To find the pressure giving CsKCl2 (R-3m) a refractive index of 1.611 (tolerance 0.005), a series of PBEsol calculations was run in VASP 6.6.1. Settings other than 0, 2, 4 and 6 GPa cannot be run.

At 0 GPa, the calculated value is 1.572. The first run used a setting at one end of the range, and its result was too low. Only settings on one side of it remain, so 4 GPa is run next. It gives 1.646. A straight line through the last two points meets the target at about 2.1 GPa, so the next run is at 2 GPa, the nearest available setting. It gives 1.614. This is within the tolerance, and the search ends.